Films that contain zirconium: looking for a chosen density of states near the Fermi level

The aim is to find, among 11 films that contain zirconium, one whose density of states near the Fermi level is 0.74 states/eV per atom to within 0.02 states/eV per atom. Each candidate is calculated in turn with PBEsol, using Quantum ESPRESSO. From earlier calculations, the mean nearest-neighbour distance is already known for every candidate:

```
candidate       crystal structure    film  mean nearest-neighbour distance (Å)
Zr2CO(110)                 P4/mmm   4.6 Å                                 2.24
ZrHfNbN3(010)                Imm2   6.7 Å                                 2.16
Zr2TaC3(10-10)              P-3m1  11.2 Å                                 2.18
ZrB2(11-20)                P6/mmm   4.7 Å                                 2.00
ZrCuSiAs(100)              P4/nmm   7.3 Å                                 2.48
Zr2TiN3(10-10)              P-3m1   8.2 Å                                 2.08
ZrHfSi2(010)               Pmc2_1   5.2 Å                                 2.55
ZrN(001)                rock salt   9.1 Å                                 2.20
Zr2HfCN2(010)                Imm2   6.9 Å                                 2.22
Zr2AlN3(001)               I4/mmm   6.7 Å                                 2.07
Zr5CN4(100)                  C2/m   4.7 Å                                 2.10
```

Among films that contain zirconium, a larger mean nearest-neighbour distance has mostly gone with a higher density of states near the Fermi level in earlier results. We use that to guide the choice.

1. To start, we calculate ZrHfSi2(010) and get 1.01 states/eV per atom.
2. The result is too high, so the next mean nearest-neighbour distance should be smaller. Zr2CO(110) has 2.24 Å. It gives 0.47 states/eV per atom.
3. That is too low, so a crystal with a larger mean nearest-neighbour distance is next: ZrCuSiAs(100), whose mean nearest-neighbour distance is 2.48 Å. It gives 0.51 states/eV per atom.

We are closing this search with no hit. Judging by the results so far and the rule we searched by, the mean nearest-neighbour distance of the wanted crystal should lie between 2.48 Å and 2.55 Å. None of the untried candidates has a mean nearest-neighbour distance in that interval. The closest was ZrCuSiAs(100), with 0.51 states/eV per atom.